The biaxial strain in the (100) plane at which Zr2Se3S (Cm) reaches a target mean nearest-neighbour distance

We look for the biaxial strain in the (100) plane that brings the mean nearest-neighbour distance of Zr2Se3S (Cm) to 2.614 Å within 0.001 Å, using PBE+D3(BJ) in VASP. Runs are possible at -0.5, 0, +0.5 and +1 %, and at no other setting.

We begin with +1 %. The result is 2.625 Å. The current result is too high. We use the fact that stretching a crystal usually moves its atoms apart and choose 0 % as the next setting. This run gives 2.618 Å. The linear estimate from the last two runs points to about -0.57 %. We run at -0.5 %, the closest available setting, and obtain 2.614 Å. With this run the target 2.614 Å is met within the tolerance. The search is complete after three runs.

Here are all the runs from the steps above, listed in the order in which they run.

\begin{tabular}{lr}
\hline
strain (\%) & mean nearest-neighbour distance (Å) \\
\hline
1 & 2.625 \\
0 & 2.618 \\
-0.5 & 2.614 \\
\hline
\end{tabular}